## Electron affinity of MgCl2 (R-3m) as a function of number of layers

Target: electron affinity of MgCl2 (R-3m) equal to 2.133 eV (tolerance 0.009 eV). Varied: number of layers. Method: PBE+D3(BJ), GPAW 26.7.0. Calculations are available only at 1, 2, 3 and 4 layers.

A first calculation at 3 layers gives 2.302 eV. Since the result exceeds the target and one run cannot show the trend, 4 layers is tried next. Result: 2.324 eV. Since the last step went the wrong way, 1 layer is tried on the other side. Result: 2.136 eV. This value meets the target within the tolerance, and the search is finished after three runs.